This experiment determines, with PBEsol in FLEUR, the biaxial strain in its plane at which PtSeS (single layer) has a minimum direct gap within 0.01 eV of 1.38 eV. Before these calculations, all structures were relaxed with PBE. The protocol allows calculations at 0, +1, +2 and +3 % and at no intermediate or further settings.

First setting: 0 %. Result: 1.64 eV. The first run used an end setting of the range and its result was too high, so only settings on one side remain. The next is +1 %, which gives 1.56 eV. Drawing a straight line through the two latest results puts the target near +3.3 %, so the next run is at +3 %. It gives 1.38 eV. With this result inside the tolerance, the search is concluded.